The question is at which thickness of a film with (010) faces the surface energy of CoNiB2 (Amm2) equals 2.846 J/m², to within 0.006 J/m². It is answered by PBE calculations carried out in GPAW 26.7.0. Runs are available only at the following settings: 4.4, 5.8, 7.3 and 8.8 Å.

The initial calculation at 7.3 Å yields 2.751 J/m². Since the value falls short of the target and a single point gives no slope, a run at 5.8 Å follows. Result: 2.752 J/m².

The last step went in the right direction but not far enough. The next run is at 4.4 Å, further on, and gives 2.844 J/m². The tolerance is met. No further runs are made.